Find the biaxial strain in the (11-20) plane at which SiC (wurtzite) has a mean nearest-neighbour distance of 1.8843 Å, within 0.0020 Å. The runs use r2SCAN+D4 in VASP 6.6.1. Only the settings -1.6, -0.8, 0, +0.8 and +1.6 % can be used for runs.

Start at 0 %: the result is 1.8779 Å. The value is too low. We know that stretching a crystal usually moves its atoms apart, so +0.8 % is the setting to try, and it yields 1.8831 Å. This lies within the tolerance, so the search ends after two runs.